To see where the volume per atom of ZnGeP2 (I-42d) comes to 19.440 Å³ within 0.020 Å³, I varied the biaxial strain in the (110) plane and calculated each case with PBEsol in VASP 6.6.1. Of all the settings, only -1.5, -1, -0.5 and 0 % are open to me for runs.

The first calculation was at 0 %. It came out at 19.704 Å³. The last result was too high, and since stretching a crystal usually gives it more volume, -0.5 % was the sensible next setting. That run gave 19.564 Å³. A straight line through the last two runs reaches the target at about -0.94 %. The nearest setting I could use was -1 %, and it gave 19.426 Å³. That falls within the tolerance, so I did not need further runs. It took three runs in all.